Which thickness of a film with (11-20) faces gives TaWN2 (P-6m2) a mean nearest-neighbour distance of 2.1061 Å, within 0.0004 Å? This is found by calculation, with PET-OMAD-S in UPET 0.3.1. The choice is restricted to 4.4, 5.8, 7.3 and 8.7 Å.

At 5.8 Å, the first calculation gives 2.0761 Å. The value is below the target. With only one run the direction is unclear, so 7.3 Å is tried next, giving 2.1061 Å. That meets the target: at 7.3 Å the value is 2.1061 Å, against 2.1061 Å, after two runs.